**Biaxial strain in the (0001) plane required for a target strain normal to the plane in Nb2AsC (P6_3/mmc)**

Calculations with PBEsol, carried out in VASP, were used to determine the biaxial strain in the (0001) plane at which the strain normal to the plane of Nb2AsC (P6_3/mmc) equals -1.38 % within 0.10 %. The search is restricted to the computed settings, namely -1.5, -0.75, +0.75 and +1.5 %.

The run at +0.75 %, the first of the series, gives -0.70 %.

As a crystal that is stretched in a plane usually gets thinner across it, and the value obtained so far was too high, the search continued with +1.5 %. The result was -1.33 %. With this result the target of -1.38 % is met within the tolerance, and the search ends.